SevenNet-0 calculations in SevenNet are used to find the biaxial strain in the (100) plane that gives Fe4Ni5Pt (P2/m) a mean nearest-neighbour distance of 2.4340 Å. A result within 0.0030 Å counts as a match. Runs are available only at -4.5, -3, -1.5 and 0 %.

The search starts at 0 %. The result there is 2.4741 Å. The value so far is too high. It is known that stretching a crystal usually moves its atoms apart. The next setting is therefore -3 %. It gives 2.4358 Å. The search ends here, after two runs. The result is within the tolerance.